For GaN (zinc blende), the question is which thickness of a film with (110) faces gives a mean nearest-neighbour distance of 1.912 Å within 0.001 Å. Each run is a PBEsol calculation in VASP 6.6.1. Calculations are available only at 6.4, 7.9, 9.5 and 11.1 Å.

The search begins at 6.4 Å with a result of 1.884 Å. A value below the target at the end of the range leaves only one direction open. The run with 9.5 Å comes next and gives 1.903 Å. The last step went the right way but not far enough, so 11.1 Å is next. It gives 1.911 Å. The result meets the target of 1.912 Å within the tolerance. The search is complete.

In the following table, the runs are listed in the order in which they were carried out.

```
thickness (Å),mean nearest-neighbour distance (Å)
6.4,1.884
9.5,1.903
11.1,1.911
```